### Finding the share of Sn replaced by Ge that gives SnC (wurtzite) a set density

The task: find the share of Sn replaced by Ge that gives SnC (wurtzite) a density of 6.907 g/cm³, within 0.050 g/cm³. We calculate with LDA in GPAW 26.7.0. Only a fixed set of settings is available: 0, 16.7, 50, 83.3 and 100 %.

We begin with 100 %. This gives 5.994 g/cm³.

With the first run placed at the extreme end of the range and its result too low, the search could only move in one direction. 83.3 % was therefore tried next, giving 6.238 g/cm³.

Fit a straight line to the last two points. It predicts the target at about 38 %. At 50 %, the nearest setting, we obtain 6.639 g/cm³.

A straight line through the last two runs reaches the target at about 28 %. The nearest available setting is 16.7 %. It gives 6.924 g/cm³.

The result is within the tolerance, so no further run is needed.